Target Young's modulus in crystals that contain indium

The task is to find, among 15 crystals that contain indium, one with a Young's modulus of 209 GPa, within 10 GPa. Candidates are calculated one by one with r2SCAN in the unnamed plane-wave code.

Below are the candidates with their formation energy, taken from earlier calculations.

```
candidate           formation energy (eV/atom)
Al3GaIn2N6 (P31m)                        −0.88
Ga3InP4 (P3m1)                           −0.45
Sc4AlInN6 (Cmmm)                         −1.59
InAgTeSe (P1)                            −0.35
AlGaInAs3 (C222_1)                       −0.48
AlInAsP (Pmm2)                           −0.52
InP (zinc blende)                        −0.38
Al2GaIn3N6 (P31m)                        −0.59
Sc3InC (Pm-3m)                           −0.86
AlGaInN3 (Cm)                            −0.75
AlIn2Fe3Co6 (Immm)                       −0.11
AlGaIn4N6 (P3m1)                         −0.36
Ti3InN4 (Pm-3m)                          −1.20
InP (wurtzite)                           −0.37
AlGaInP3 (Cm)                            −0.52
```

The choice is guided by earlier results. For crystals that contain indium, a higher formation energy mostly means a lower Young's modulus.

For the first candidate, Al3GaIn2N6, the Young's modulus is 240 GPa.

Since the result is too high, the next choice is AlGaInN3, with a higher formation energy of −0.75 eV/atom. The calculation gives 242 GPa.

The result for AlGaInN3 moved away from the target, against the rule of thumb. So the formation energy is not all that counts. The search continues. Since the result is too high, the next choice is AlInAsP, with a higher formation energy of −0.52 eV/atom. The calculation gives 98 GPa.

Drawing a straight line through the last two points gives a formation energy near −0.70 eV/atom. Al2GaIn3N6, at −0.59 eV/atom, is the nearest remaining choice. It yields 204 GPa.

The result matches the target within the tolerance. The search ends with this crystal after four runs.